## Matching a target density within a set of crystals with the antifluorite structure that contain zirconium

This search asks which of 9 crystals with the antifluorite structure that contain zirconium reaches a density of 2.404 g/cm³, with a tolerance of 0.200 g/cm³. The calculations use PBE in VASP and treat the candidates one by one. To guide the search, we use the mean atomic mass, which is already known for every candidate and is listed in the following table.

| candidate | mean atomic mass (u) |
|---|---|
| Y2Zr | 90 |
| Ca2Zr | 57 |
| Na2Zr | 46 |
| Zr2Mo | 93 |
| Zr2B | 64 |
| Zr2S | 72 |
| Zr2Ta | 121 |
| Zr2Br | 87 |
| Zr2Si | 70 |

A helpful pattern comes from earlier results for crystals with the antifluorite structure that contain zirconium: when the mean atomic mass is higher, the density is mostly higher too. We use this to decide where to look.

Our first choice is Zr2S. Its density turns out to be 5.985 g/cm³. To bring the value down toward the target, we pick a crystal with a lower mean atomic mass, namely Ca2Zr with 57 u. It yields 2.311 g/cm³. With this result we have found the crystal we were after, and no further calculations are needed. In total, the search for 2.404 g/cm³ took two runs.